**Search over biaxial strain in the (001) plane for a target mean nearest-neighbour distance of SnPb4Te3S2 (C2/m)**

Calculations with PBEsol, performed in VASP 6.6.1, were used to establish at which biaxial strain in the (001) plane the mean nearest-neighbour distance of SnPb4Te3S2 (C2/m) came to 2.9855 Å within a tolerance of 0.0005 Å. The calculations were restricted to -1, -0.5, 0, +0.5 and +1 %, and no other settings were available.

A first calculation was carried out at 0 % and gave 2.9845 Å.

The current value was too low, and because stretching a crystal usually moves its atoms apart, the search turned to the side this implied. At +0.5 % the result was 2.9868 Å. No available setting met the tolerance. The target, 2.9855 Å, fell between the results at 0 % and +0.5 %, and of these 0 % came nearest, giving 2.9845 Å. Linear interpolation between them suggested a setting of about +0.22 %.